### Adjusting the share of As replaced by Sb to reach a target density in Al2GaAs2P (Cm)

For Al2GaAs2P (Cm), we want to find the share of As replaced by Sb at which the density comes to 4.19 g/cm³, within 0.02 g/cm³. We answer this with calculations using PBEsol in the unnamed code. It helps to know from the start that runs are possible only at 0, 25, 50, 75 and 100 % and at no setting in between.

The first run, at 50 %, gives 4.09 g/cm³. So far the value is too low. To learn which way to move, we need a second point, and we take it at 100 %. The result is 4.28 g/cm³. If we draw a straight line through the last two results, it meets the target at roughly 76 %. We take the closest available setting, 75 %, and get 4.20 g/cm³. We have reached 4.19 g/cm³ within the tolerance, and the search ends here.